Matching a target band gap within a set of crystals of space group P4_2/mmc

Calculations with PBEsol, performed in Quantum ESPRESSO 7.5 for one candidate at a time, are used to find which of 10 crystals of space group P4_2/mmc has a band gap of 3.429 eV to within 0.100 eV.

The table below lists the formation energy of the candidates, taken from earlier calculations.

| candidate | formation energy (eV/atom) |
|---|---|
| BaSrZrHfO6 | -3.41 |
| BaSrScTaO6 | -3.29 |
| PtS | -0.47 |
| KSrZrNbO6 | -3.00 |
| TlAuPd2 | -0.15 |
| LiMgN | -0.65 |
| PdS | -0.40 |
| MnPtAs | -0.10 |
| MnPtSb | -0.13 |
| PbS | -0.13 |

Earlier results for crystals of space group P4_2/mmc show that those with a higher formation energy mostly have a smaller band gap. This guides the choice of candidates.

Starting with KSrZrNbO6, one obtains a band gap of 2.327 eV. This is too low, so a crystal with a lower formation energy is taken next. The choice is BaSrZrHfO6, with a formation energy of -3.41 eV/atom, and it gives 3.444 eV. This result matches the target within the tolerance, so the crystal is the one being looked for. The search required two runs.